Screening crystals of space group P4/mmm that contain molybdenum for a chosen volume per atom

We search 10 crystals of space group P4/mmm that contain molybdenum for a volume per atom of 16.1 Å³, within 0.2 Å³, calculating one candidate after another with PBE in SIESTA. We already have the mean atomic mass of each candidate, shown below.

```json
[
  {"candidate": "TaMo3", "mean atomic mass (u)": 117.2},
  {"candidate": "VMoN2", "mean atomic mass (u)": 43.7},
  {"candidate": "WMo3", "mean atomic mass (u)": 117.9},
  {"candidate": "Co2CuMo", "mean atomic mass (u)": 69.3},
  {"candidate": "K2TiMoO6", "mean atomic mass (u)": 31.8},
  {"candidate": "K2HfMoO6", "mean atomic mass (u)": 44.9},
  {"candidate": "K2ZrMoO6", "mean atomic mass (u)": 36.1},
  {"candidate": "Cu2RuMo", "mean atomic mass (u)": 81.0},
  {"candidate": "Al2RhMo", "mean atomic mass (u)": 63.2},
  {"candidate": "CoMoSi2", "mean atomic mass (u)": 52.8}
]
```

We can use what is known for crystals of space group P4/mmm that contain molybdenum. In earlier results, those with a higher mean atomic mass mostly had a larger volume per atom, so that is how we pick.

First up is K2TiMoO6, which gives 12.4 Å³. Too low. We move to a higher mean atomic mass and take Cu2RuMo, with 81.0 u, which gives 13.5 Å³. Below the target, so a higher mean atomic mass is next: WMo3 with 117.9 u. Result: 16.0 Å³. So this crystal is the one we were looking for.